# The share of As replaced by P that gives AlAs (rock salt) a chosen density

Here, LDA calculations in CP2K 2026.2 locate the share of As replaced by P that gives AlAs (rock salt) a density of 3.1 g/cm³ to within 0.1 g/cm³. Only the settings 0, 25, 50, 75 and 100 % are available for this search.

The first run, at 75 %, gives 3.5 g/cm³.

The result lies above the target. A second run at 100 % shows the direction and gives 3.1 g/cm³.

This meets the target of 3.1 g/cm³ within the tolerance, so no further run follows.